We want to find, among 13 crystals that contain fluorine, one with a refractive index of 1.612, give or take 0.040. Candidates are calculated one after another with PBEsol in the unnamed code. Earlier calculations provide the minimum direct gap for every candidate, shown here.

| candidate | structure | minimum direct gap (eV) |
|---|---|---|
| RbF | rock salt | 5.75 |
| Ba2IClF2 | P4mm | 4.33 |
| Sr2Cu2SeSF2 | P4mm | 1.46 |
| Ca4ClF7 | Pm | 5.89 |
| NaBF4 | Cmcm | 8.19 |
| Cs2ZrF6 | Fm-3m | 7.25 |
| SrZnF4 | Cmc2_1 | 4.66 |
| AgBF4 | Cmcm | 3.13 |
| SrCuTeF | P4/nmm | 1.43 |
| SrCa2F6 | P-3m1 | 7.21 |
| K2TiF6 | P-3m1 | 5.02 |
| LuScF6 | P2/m | 5.05 |
| GeF2 | Pnma | 3.95 |

Earlier results for crystals that contain fluorine show that those with a larger minimum direct gap mostly have a lower refractive index, which guides the choice.

We start with Ba2IClF2, which gives 1.834. Since the value is too high, a crystal with a larger minimum direct gap comes next. That is RbF, at 5.75 eV, and it yields 1.465. The last two results, taken on a straight line, reach the target at a minimum direct gap of approximately 5.18 eV. The candidate closest to this value is LuScF6 (5.05 eV), for which the result is 1.632. That matches the target of 1.612, and the search stops after three runs.